Search over strain along [010] under uniaxial stress for TiTa2NbC4 (P2/m). Goal: transverse strain -0.149 % ± 0.040 %. Each run uses PBE in VASP. The available settings are limited to -1.6, -0.8, +0.8 and +1.6 %.

At -1.6 % the result is 0.359 %. A crystal that is stretched in one direction usually shrinks across it. With the value too high, the next run uses +0.8 % and gives -0.171 %. The target is -0.149 %, and this result is within tolerance. The search ends after two runs.